A target minimum direct gap sought across crystals with the zinc-blende structure

This entry documents a search among 9 crystals with the zinc-blende structure for a minimum direct gap of 2.427 eV (tolerance 0.200 eV), evaluating candidates individually with G0W0@LDA in ABINIT. The crystal structures were relaxed beforehand with r2SCAN. The mean atomic mass, known for all candidates, is given in the table below.

| candidate | mean atomic mass (u) |
|---|---|
| AlAs | 51.0 |
| SiSn | 73.4 |
| SiC | 20.0 |
| AlSb | 74.4 |
| MgS | 28.2 |
| BAs | 42.9 |
| SnC | 65.4 |
| TiC | 29.9 |
| GeC | 42.3 |

The choice of candidate is guided by earlier results for crystals with the zinc-blende structure: where the mean atomic mass is higher, the minimum direct gap is mostly smaller.

The first calculation, for SiC, yields 5.716 eV. As the result exceeds the target, the next candidate should have a higher mean atomic mass. AlAs, with 51.0 u, yields 2.567 eV. The search therefore ends with this crystal, having required two runs in total.